Looking through films with (110) faces for a target value of electron affinity

Goal: among 10 films with (110) faces, find one with an electron affinity of 3.417 eV (tolerance 0.100 eV). Each candidate is calculated separately in GPAW 26.7.0 at the rSCAN level. All calculations start from structures relaxed with PBEsol.

Known band gap values for the candidates, from earlier calculations:

| candidate | crystal structure | film | band gap (eV) |
|---|---|---|---|
| GaCuSe2(110) | I-42d | 7.9 Å | 1.4 |
| Na2Te(110) | antifluorite | 10.2 Å | 2.6 |
| AlP(110) | zinc blende | 5.8 Å | 0.6 |
| LiH(110) | rock salt | 4.2 Å | 3.0 |
| SiGe(110) | zinc blende | 9.8 Å, H-capped | 1.3 |
| ZnSnAs2(110) | I-42d | 8.3 Å | 0.6 |
| Ge(110) | Ia-3 | 4.9 Å, H-capped | 1.7 |
| GeS2(110) | I-42d | 9.8 Å | 2.3 |
| GaP(110) | zinc blende | 3.9 Å | 2.1 |
| LiCl(110) | rock salt | 16.1 Å | 5.8 |

Guide for the choice: in earlier results for films with (110) faces, a larger band gap mostly comes with a smaller electron affinity. Starting with AlP(110), the electron affinity comes out at 5.257 eV. The result is above target. Next comes Na2Te(110), whose band gap is larger at 2.6 eV, and it gives 2.374 eV. A straight line through the last two results puts the target at a band gap of about 1.9 eV. Nearest among those left is Ge(110) (1.7 eV), which gives 3.371 eV. It meets the target of 3.417 eV. This is the crystal sought.